## Dependence of the band gap of Al3Ga2As3P2 (R3m) on strain along [1-100] under uniaxial stress

At which strain along [1-100] under uniaxial stress does Al3Ga2As3P2 (R3m) attain a band gap of 1.14 eV, within 0.01 eV? The question was addressed by a series of PBEsol calculations in VASP. No settings other than 0, +1, +2 and +3 % are accessible in the calculations.

Starting at +1 % gave 1.10 eV. A value below the target was obtained, and one run alone gives no direction, so +2 % was tried next, with the result 1.03 eV.

A linear estimate from the last two results places the target near +0.4 %. The closest available setting is 0 %, which gave 1.14 eV. This is within the tolerance of the target, and the search was ended after three runs.

The runs are summarised below in chronological order.

| strain (%) | band gap (eV) |
|---|---|
| 1 | 1.10 |
| 2 | 1.03 |
| 0 | 1.14 |